**Search over biaxial strain in the (0001) plane for a chosen band gap of Al2O3 (R-3c)**

Calculations with PBE0@PBE in GPAW are used to find the biaxial strain in the (0001) plane at which Al2O3 (R-3c) has a band gap of 8.015 eV, within 0.050 eV. The crystal structures were relaxed beforehand with a different method, PBEsol. Runs are available only at the following settings: 0, +0.8, +1.6 and +2.4 %.

A first calculation at 0 % gives 8.643 eV. With the first run at an end of the range and its value too high, only one direction is left to explore. The workflow continues with +0.8 %: 8.385 eV. From the last two runs, a linear estimate places the target at about +1.95 %. At +1.6 %, the nearest setting available, the result is 8.129 eV. The last step went the right way but not far enough. The next run goes further, to +2.4 %, and gives 7.872 eV. Between +1.6 % and +2.4 % the result passes the target of 8.015 eV, but both values stay outside the tolerance and no further setting is available. The best result is 8.129 eV, at +1.6 %. A straight line through the two results reaches the target at about +1.95 %.